For SrLiIn3P4 (P-43m), the band gap depends on share of In replaced by Al. The aim is a value of 1.37 eV, within 0.05 eV. The calculations are done with PBEsol in GPAW. The settings at which a calculation may be performed are restricted to 0, 33.3, 66.7 and 100 %.

The first run is at 33.3 %. It gives 0.64 eV. This is too low. One run does not show which way to go. So the second run is at 0 %. It gives 0.41 eV. The result got worse. The search turns around to 66.7 %. The value there is 0.89 eV. The last step went the right way but not far enough. So the next run is further on, at 100 %. It gives 1.35 eV. This result is within the tolerance. In total the search used four runs.

Below is a summary of all runs. They follow the order in which they were carried out.

```
share replaced (%)  band gap (eV)
33.3                         0.64
0                            0.41
66.7                         0.89
100                          1.35
```